The target for Zr4HfCN4 (R3m) is a volume per atom of 11.790 Å³, within 0.050 Å³. The setting to find is the biaxial strain in the (0001) plane, and PET-MAD-S 1.6 calculations in UPET are used for it. Keep in mind that runs are restricted to -3, -1.5, 0, +1.5 and +3 %.

We start at 0 % and get 12.267 Å³. We are too high at the moment. Since stretching a crystal usually gives it more volume, −1.5 % is the sensible next step. It comes out at 12.035 Å³. The last two runs, joined by a straight line, point to about −3.1 %. So the next run is at −3 %, the nearest setting available, and it gives 11.804 Å³. Close enough to the target of 11.790 Å³. The search ends after three runs.